Calculations with HSE06@PBE in GPAW 26.7.0 are used to find the thickness of a film with (10-10) faces at which the electron affinity of CdSe (wurtzite) comes to 4.456 eV, to within 0.020 eV. The geometries were not optimized with the present method. They had been relaxed with PBEsol in advance. Calculations are available only at 7.5, 11.2, 14.9 and 18.7 Å.

At 7.5 Å, the starting point, the calculation gives 4.078 eV. A value that is too low at the very edge of the range leaves only one direction open. Accordingly, 11.2 Å is tried next, with a result of 4.251 eV. The target has not yet been reached, although the last step went the right way. The next calculation is carried out beyond the previous setting, at 14.9 Å, giving 4.369 eV. The direction of the last step was correct, but its size was not sufficient. A run further on, at 18.7 Å, yields 4.449 eV. This is within the tolerance of the target, and the search ends here.